**A crystal with the wanted formation energy among crystals that contain copper**

We go through 11 crystals that contain copper one at a time, computing the formation energy with LDA in SIESTA, until one lands within 0.020 eV/atom of -0.295 eV/atom. We already have the mean atomic mass of each candidate, listed here:

| candidate | mean atomic mass (u) |
|---|---|
| Cu2Ag (cubic Laves) | 78.3 |
| Cu2BrCl (Pmc2_1) | 60.6 |
| InCuSn2 (P-6m2) | 103.9 |
| Al3CoNiCu (Amm2) | 43.7 |
| Al2CuAgTe4 (P1) | 92.0 |
| HfAlCoCu (Pmm2) | 82.0 |
| InCuAgPd3 (P3m1) | 100.9 |
| Cu3SbS4 (I-42m) | 55.1 |
| Co5CuPt2 (P3m1) | 93.5 |
| Al2Cu2TeS3 (C2) | 50.6 |
| NiCu5Sn2 (Amm2) | 76.7 |

The choice follows a trend from earlier results: in crystals that contain copper, the mean atomic mass and formation energy mostly rise together, so a higher mean atomic mass points to a higher formation energy.

We begin the search at HfAlCoCu, which yields -0.201 eV/atom.

We need a lower value and turn to NiCu5Sn2, with a lower mean atomic mass of 76.7 u. It returns -0.019 eV/atom.

NiCu5Sn2 breaks the expected trend and moves the value away from the target. We note that the mean atomic mass is not everything and continue. Since the value is too high, we try Cu3SbS4, which has a lower mean atomic mass (55.1 u). Result: -0.301 eV/atom.

This is the crystal we want, and the search ends.